# Setting the lattice parameter a of ZrTaNb4N6 (C2/m) through the pressure

For ZrTaNb4N6 (C2/m), we look for the pressure giving a lattice parameter a of 16.089 Å, accepting results within 0.006 Å. The calculations use PBEsol in VASP 6.6.1. No intermediate settings are available, as runs are limited to 0, 2.5, 5 and 7.5 GPa.

The first run, at 0 GPa, gives 16.164 Å. At this point the result is too high. It is known that pressure usually shortens the lattice parameters, so the search moves to 2.5 GPa, obtaining 16.126 Å. Drawing a straight line through the two most recent points suggests about 4.9 GPa. The closest setting that can be used is 5 GPa, yielding 16.085 Å. The result is close enough to 16.089 Å, and the search stops here after three runs.